This section describes a search for the strain along [100] under uniaxial stress that brings the mean nearest-neighbour distance of PdPt3Si2Ge2 (Pm) to 2.435 Å, with a tolerance of 0.001 Å. All runs use PBEsol in VASP 6.6.1. Runs are possible at the following settings only: -1.6, -0.8, 0, +0.8 and +1.6 %.

The initial setting is 0 %, for which the calculation gives 2.438 Å. So far the result is too high. It is known that stretching a crystal usually moves its atoms apart. The search is therefore moved to −0.8 %, and 2.435 Å is obtained. With this result inside the tolerance, the search is complete after two runs.